Screening sheets that contain gallium by minimum direct gap

Among 10 sheets that contain gallium, the target is a minimum direct gap of 2.11 eV to within 0.07 eV. Calculations use PBE+D3(BJ) in VASP and treat one candidate at a time. The table below lists the mean nearest-neighbour distance of every candidate, taken from earlier calculations.

| candidate | form | mean nearest-neighbour distance (Å) |
|---|---|---|
| GaAgBr4 | single layer | 2.5971 |
| GaTlTeSe | single layer | 2.6603 |
| AlGaIn2Se6 | 2 layers | 2.4971 |
| Ga2Sb4Te3Se6 | 2 layers | 2.7068 |
| GaInS2 | parallel, S over a hollow | 2.4422 |
| GaSbTeSe2 | 2 layers | 2.7633 |
| Ga2BiSbTe6 | 2 layers | 2.7030 |
| Ga2SeS | turned 180°, Se over S | 2.4096 |
| GaInSeS | turned 180°, Se over a hollow | 2.5117 |
| LiGaCl4 | 2 layers | 2.3823 |

Among sheets that contain gallium, a larger mean nearest-neighbour distance has mostly gone with a smaller minimum direct gap in earlier results, and the search uses this as a guide.

The first candidate is AlGaIn2Se6, with a minimum direct gap of 1.08 eV.

Since the value is below the target, the next candidate has a smaller mean nearest-neighbour distance: LiGaCl4 at 2.3823 Å, giving 3.28 eV.

A straight line through the last two results puts the target at a mean nearest-neighbour distance of about 2.4434 Å. Of the remaining crystals, GaInS2 comes nearest (2.4422 Å) and gives 1.51 eV.

The last two results, on a straight line, place the target near a mean nearest-neighbour distance of 2.4219 Å. We take Ga2SeS, the closest of the rest at 2.4096 Å, and obtain 1.91 eV.

No untried candidate has a mean nearest-neighbour distance between 2.3823 Å and 2.4096 Å, the range that the results and the search rule point to. The search therefore ends without a result after four runs. The closest computed value was Ga2SeS's, 1.91 eV.